Question: which of 13 crystals with the zinc-blende structure has a band gap of 2.70 eV, within 0.20 eV? Method: G0W0@PBEsol in VASP 6.6.1, one candidate per run. PBE was used for the preceding structure relaxation. For all candidates, the mean atomic mass is known in advance. It is listed here.

```
candidate  mean atomic mass (u)
SnC                        65.4
BAs                        42.9
MgTe                       76.0
GaN                        41.9
MgO                        20.2
CdTe                      120.0
CuCl                       49.5
CuI                        95.2
SiSn                       73.4
LiCl                       21.2
CuBr                       71.7
ZnSe                       72.2
BeS                        20.5
```

Earlier data on crystals with the zinc-blende structure link the mean atomic mass to the band gap. A higher mean atomic mass there mostly means a smaller band gap. This directs the search.

1. Starting with CdTe gives 1.13 eV.
2. Too low. CuI is chosen next for its lower mean atomic mass of 95.2 u. The result is 1.91 eV.
3. The last two points, joined by a straight line, reach the target near a mean atomic mass of 70.1 u. CuBr is the nearest candidate left (71.7 u). It gives 1.19 eV.
4. The run for CuBr went the wrong way. The mean atomic mass evidently does not settle the outcome by itself. Since we fell short, we look for a lower mean atomic mass. CuCl, at 49.5 u, gives 1.40 eV.
5. Below the target. The search turns to GaN, whose mean atomic mass is 41.9 u, a lower value. Its result is 2.62 eV.

That is close enough to 2.70 eV. This crystal is the one looked for.